### Worked example: which of the crystals of space group C2 has the wanted maximum zone-centre phonon frequency without LO shift

Exercise: search 12 crystals of space group C2 for a maximum zone-centre phonon frequency without LO shift of 1053 cm⁻¹. The tolerance is 30 cm⁻¹. We calculate one candidate at a time with PBE in VASP.

Earlier calculations give the mean nearest-neighbour distance of each candidate. The table below lists these values.

| candidate | mean nearest-neighbour distance (Å) |
|---|---|
| Al2B3As5 | 2.18 |
| ScInSi2O7 | 1.73 |
| SiGe2PbO8 | 1.74 |
| In4SeS5 | 2.60 |
| In2HgAs2Br2 | 2.63 |
| Al2B3P5 | 2.07 |
| Al2In2SbAs2P | 2.51 |
| NaCrP2S7 | 2.17 |
| KLiTaNbO6 | 2.05 |
| Al2B3Sb5 | 2.39 |
| Si3CO8 | 1.53 |
| Si3SnO8 | 1.66 |

We can use a trend found in earlier results for crystals of space group C2. In these crystals, the maximum zone-centre phonon frequency without LO shift is mostly lower where the mean nearest-neighbour distance is larger. That guides our choice.

1. The search begins with Si3CO8, which gives 1162 cm⁻¹.
2. That value is too high. A larger mean nearest-neighbour distance should help, so we try Si3SnO8 (1.66 Å). The result is 1156 cm⁻¹.
3. The result exceeds the target. The next candidate should have a larger mean nearest-neighbour distance. We take SiGe2PbO8, whose mean nearest-neighbour distance is 1.74 Å, and obtain 1007 cm⁻¹.
4. We draw a straight line through the last two results. It reaches the target near a mean nearest-neighbour distance of 1.72 Å. The closest candidate left is ScInSi2O7 (1.73 Å), which gives 1107 cm⁻¹.

The results so far, together with the rule that guided the search, place the wanted crystal at a mean nearest-neighbour distance between 1.73 Å and 1.74 Å. None of the untried candidates has a mean nearest-neighbour distance in that range. The closest result was that of SiGe2PbO8, at 1007 cm⁻¹. The search therefore ends here without a match.